So we have 8 crystals that contain tellurium to pick from. Target net spin moment per atom: 1.2 μB, tolerance 0.1 μB. Calculations are LDA in VASP 6.6.1, one crystal at a time. We didn't relax the structures in this step. They'd been relaxed with PBE before.

Each candidate has a known density of states near the Fermi level from earlier calculations. They are listed below.

| candidate | structure | DOS within 0.2 eV of the Fermi level (states/eV per atom) |
|---|---|---|
| MnNiTeSe | P3m1 | 0.6 |
| MnCrTe2 | R3m | 0.9 |
| MnCrTe2 | Imm2 | 0.7 |
| CrFeTe2 | Imm2 | 1.0 |
| MnZnTeSe | P3m1 | 0.5 |
| MnCdTeSe | P3m1 | 0.5 |
| RbMnTe2 | I-4m2 | 0.4 |
| Na2MnSnTe4 | Cm | 0.4 |

We look at earlier results for crystals that contain tellurium. Those with a higher density of states near the Fermi level mostly show a larger net spin moment per atom. So we choose with that in mind.

For MnCrTe2 (Imm2), the net spin moment per atom is 1.9 μB. That's our starting point.

Above target. Next is RbMnTe2, whose density of states near the Fermi level is lower, at 0.4 states/eV per atom. We get 1.0 μB.

Below target. Next is MnZnTeSe, whose density of states near the Fermi level is higher, at 0.5 states/eV per atom. We get 1.2 μB.

That is close enough to 1.2 μB. We are done after three runs.